Target: a band gap of 3.265 eV, within 0.050 eV, among 12 crystals that contain indium. Candidates are calculated one at a time with PBEsol in GPAW 26.7.0 with local orbitals. The mean atomic mass of each candidate is already known:

```
candidate    structure  mean atomic mass (u)
InCuI4            R-3m                114.33
In2Se3            P6_1                 93.31
Al2InAsP2         Imm2                 50.94
In4BiP3          P-43m                 95.15
Al2InSb2As        Imm2                 81.20
In2Ag2Te3Se         Pm                113.39
AlIn2AsP2        I-4m2                 65.58
In2CdSe4          Ama2                 93.99
In4SbP3          I-42m                 84.25
AlInS2            C2/c                 51.48
ScInSiGeO7          P1                 33.86
In3Sb2As          P3m1                110.48
```

For crystals that contain indium, earlier results indicate that band gaps mostly fall as mean atomic masses rise. Candidates are chosen accordingly.

1. Starting with AlIn2AsP2, the calculation gives 0.886 eV.
2. The value is too low. ScInSiGeO7, with a lower mean atomic mass of 33.86 u, comes next and gives 3.253 eV.

This crystal matches the target of 3.265 eV. The search ends after two runs.